We have 10 crystals that contain carbon and want one with a maximum zone-centre phonon frequency without LO shift of 1815.4 cm⁻¹, within 50.0 cm⁻¹. The maximum zone-centre phonon frequency without LO shift is calculated for one candidate at a time, with PBEsol using VASP 6.6.1. The table below lists the mean nearest-neighbour distance of each candidate, taken from earlier calculations.

```
candidate,mean nearest-neighbour distance (Å)
Si2GeC (P3m1),2.03
VWC2 (P-3m1),2.13
Cs2PtC2 (P-3m1),2.21
CaC2 (P-1),1.69
HfNbC2 (R-3m),2.25
AuCSN (P6_3mc),1.51
BaTiCO (P3m1),2.07
Si2SnCO8 (Immm),1.69
ZrMoCN (P3m1),2.21
Ti2NbCN2 (P3m1),2.13
```

For crystals that contain carbon, a larger mean nearest-neighbour distance has mostly gone together with a lower maximum zone-centre phonon frequency without LO shift in earlier results. We use this to decide which candidate to try.

For the first candidate, Ti2NbCN2, the maximum zone-centre phonon frequency without LO shift is 661.2 cm⁻¹.

As the value falls short of the target, a crystal with a smaller mean nearest-neighbour distance is chosen next. This is CaC2, at 1.69 Å, and the result is 1863.2 cm⁻¹.

Since the result lies within the tolerance of the target, this is the crystal we were searching for.